## Selecting one of the crystals that contain iron by its Young's modulus

This section looks for a Young's modulus of 155 GPa among 13 crystals that contain iron, with a tolerance of 4 GPa. Calculations use PET-OMat-S in UPET and are done one by one. The volume per atom of each candidate is known from earlier calculations:

| candidate | structure | volume per atom (Å³) |
|---|---|---|
| Fe6CoNi2Pd2Pt | Cm | 12.59 |
| FeCo8 | I4/mmm | 10.97 |
| Sr2FeOsO6 | Fm-3m | 12.53 |
| NaMnFeO4 | Imma | 11.60 |
| Fe2CoPd | I4/mmm | 12.69 |
| Fe3Ni4Hg | Pmmm | 12.36 |
| FeCo2Pd | Pmmm | 12.33 |
| MnFe3 | Cmmm | 11.26 |
| Cr3Fe3Ge2 | P-6m2 | 12.13 |
| FeCo2Cu | P4/mmm | 11.29 |
| Ti2GaFe3 | P6_3/mmc | 13.23 |
| FeCo2Ni | C2/m | 11.06 |
| GdGa2Fe | Cmmm | 19.21 |

Earlier data on crystals that contain iron show a trend. A larger volume per atom mostly comes with a lower Young's modulus.

A first calculation on FeCo2Pd gives 139 GPa. The result falls short of the target. We move to FeCo2Cu, with a smaller volume per atom of 11.29 Å³, and get 201 GPa. From a straight line through the last two points, the target lies near a volume per atom of 12.06 Å³. We take Cr3Fe3Ge2, at 12.13 Å³, and get 153 GPa. This crystal is the one that was looked for.